Here the task is to find the biaxial strain in the (11-20) plane that brings the volume per atom of NbVCN (P3m1) to 10.22 Å³, with a tolerance of 0.03 Å³. The runs are done with PET-OMat-S in UPET. I can only run the calculation at -1.5, 0, +1.5 and +3 %, so I will restrict the search to these settings.

The first run, at 0 %, gives 10.01 Å³. So far the result is too low, and I know that stretching a crystal usually gives it more volume. That points me to +1.5 %. It gives 10.21 Å³. That meets the target 10.22 Å³ within the tolerance, and I stop.